## Searching among crystals of space group P-3m1 for a chosen effective hole mass

The aim is to find which of 13 crystals of space group P-3m1 has an effective hole mass of 1.012 mₑ, within 0.050 mₑ. The effective hole mass is calculated with PBEsol in ABINIT 10.8.3, one candidate at a time. The table below gives the band gap of each candidate, taken from earlier calculations.

```
candidate     band gap (eV)
Ba2SrZrTi2O9           2.16
Mg3P2                  1.12
K3I2Cl                 3.78
YGa5N6                 0.52
Al2GaInS6              0.88
Sr3ZrTi2O9             2.23
ScGa2InO6              2.10
CaMg2Bi2               0.49
Sc2GaInO6              2.18
Al2GaInO6              2.63
Hf2SnO6                2.61
KLiNb2Se4              0.63
MgAl2C2                1.64
```

In earlier results for crystals of space group P-3m1, candidates with a larger band gap have mostly had a larger effective hole mass. This is used here to narrow the choice. We begin with KLiNb2Se4, for which the calculation gives 0.605 mₑ. To raise the value toward the target, we move to a larger band gap with Mg3P2, whose band gap is 1.12 eV. Its result is 0.294 mₑ. The result for Mg3P2 moved away from the target, contrary to the rule of thumb, so the band gap is evidently not all that counts. The search continues. Since the last result is too low, Hf2SnO6 is chosen next for its larger band gap of 2.61 eV. The calculation gives 0.983 mₑ. The result falls within the tolerance, so this crystal is the one sought, found after three runs.